The task is to identify which of 10 crystals of space group I-4 has a minimum direct gap of 4.40 eV within 0.07 eV. Candidates are calculated one after another with HSE06, using VASP 6.6.1.

The following table lists the volume per atom of the candidates as determined in earlier calculations.

```
candidate    volume per atom (Å³)
LiCdAgSiSe4                24.875
Al2CuAuSe4                 23.013
MgHgGe2As4                 24.937
ZnCu2GeSe4                 22.105
Cu2ZnSnS4                  20.153
CdAg2SiTe4                 31.735
AlAg2BSe4                  21.869
Cu2HgSnSe4                 24.961
CdAgAuSiSe4                25.592
ZnAgPO4                    14.013
```

Among crystals of space group I-4, earlier results indicate that the minimum direct gap is mostly smaller where the volume per atom is larger. This trend was used in selecting candidates.

The calculation for Cu2ZnSnS4, chosen as the first candidate, gives 1.48 eV. A crystal with a smaller volume per atom is required because the result lies below the target. ZnAgPO4, with a volume per atom of 14.013 Å³, is calculated next and gives 4.41 eV. This is within the tolerance of the target, 4.40 eV, and this crystal is therefore identified as the one sought. The search ended after two runs.